Using r2SCAN in the unnamed code, we search for the share of Ga replaced by In at which the film height of GaS (single layer) equals 4.578 Å to within 0.030 Å. Here the choice is limited: a run can be performed at 0, 25, 50, 75 and 100 %, and at no other setting.

Starting at 50 %, we obtain 4.927 Å.
We are above the target and need a second point to see which way to go. At 100 % the calculation gives 5.136 Å.
The direction was wrong, so we move to the other side, to 25 %, and find 4.864 Å.
We are moving in the right direction but have not gone far enough. Continuing to 0 %, we obtain 4.580 Å.
This meets the target of 4.578 Å within the tolerance, which brings the search to an end.